Which of 11 crystals that contain tellurium has an effective hole mass of 0.247 mₑ, within 0.010 mₑ? You calculate the effective hole mass for one candidate at a time with PBE in VASP. Earlier calculations give the minimum direct gap for every candidate. We collect these values in the following table.

| candidate | structure | minimum direct gap (eV) |
|---|---|---|
| Tl6TeO6 | R-3 | 1.601 |
| Zn4HgTeSe4 | Imm2 | 0.366 |
| Mg3Cd2TeS4 | R3m | 0.362 |
| LiInTeSe | I2_12_12_1 | 1.435 |
| Mg3Cd3Te5Se | P3m1 | 1.158 |
| Mg2CdHgTe4 | Cm | 0.888 |
| GePb4Te2Se3 | Cm | 0.481 |
| Be2TeS | P-4m2 | 1.649 |
| La2MgP2Te | P-6m2 | 1.561 |
| Mg2Zn3Te4Se | R3m | 0.613 |
| Zn6TeS5 | Cm | 0.754 |

Past results for crystals that contain tellurium guide the search. In these crystals a larger minimum direct gap mostly means a larger effective hole mass.

Zn6TeS5 comes first, with an effective hole mass of 0.318 mₑ.

Too high, so you choose GePb4Te2Se3, whose minimum direct gap is smaller at 0.481 eV. The calculation gives 0.209 mₑ.

A straight line through the last two results puts the target at a minimum direct gap of about 0.576 eV. Of the candidates left, Mg2Zn3Te4Se comes nearest with 0.613 eV, and it gives 0.267 mₑ.

The search ends here without a match. The results so far and the rule that guides the search place the minimum direct gap of the wanted crystal between 0.481 eV and 0.613 eV, but none of the untried candidates lies in that range. The closest result is that of Mg2Zn3Te4Se, at 0.267 mₑ.